Exercise: at which strain along [010] under uniaxial stress does the band gap of Ta3SbO10 (Pm) reach 0.819 eV, within 0.010 eV? Calculations with PBE in VASP answer this. The search is restricted to 0, +0.75, +1.5 and +2.25 %, since no other settings can be run.

A first run at 0 % yields 1.079 eV. Result of the first run: too high, at the end of the range. Hence the search continues on the one remaining side, with +0.75 %, which gives 0.985 eV. A linear estimate gives about +2.07 %. The nearest setting that can be run is +2.25 %. It gives 0.824 eV. This matches 0.819 eV within the tolerance, which ends the search.